This entry tracks a search for the biaxial strain in the (100) plane that brings the strain normal to the plane of Ga3InSe4 (Cm) to 0.81 %, within 0.10 %, using PET-MAD-S 1.6+D3(BJ) calculations in UPET. Calculations are available only at the following settings: -1.6, -0.8, +0.8 and +1.6 %.

At +0.8 %, the starting point, the result is -0.80 %.

The value so far is too low. Since a crystal that is stretched in a plane usually gets thinner across it, the next setting to try is -0.8 %, which gives 0.39 %.

From the last two runs, a linear estimate places the target at about -1.36 %. At -1.6 %, the closest available setting, the result is 0.77 %.

That meets the target within the tolerance, which ends the search after three runs.